This search aims to find the pressure at which NaI (rock salt) attains an elastic constant C11 of 53 GPa, to within 1 GPa, using PBEsol calculations in VASP 6.6.1. Because the runs could be performed only at 0, 0.5, 1, 1.5 and 2 GPa, the search for the wanted value is restricted to these settings.

At 0 GPa, the initial run gives 37 GPa. With the first run at a limit of the range and its value too low, the search could move in one direction only. It turned next to 0.5 GPa, and the result was 43 GPa. The straight line through the two latest points crosses the target at about 1.33 GPa, and the nearest available setting, 1.5 GPa, yields 53 GPa. This meets the target of 53 GPa within the tolerance, and the search stops.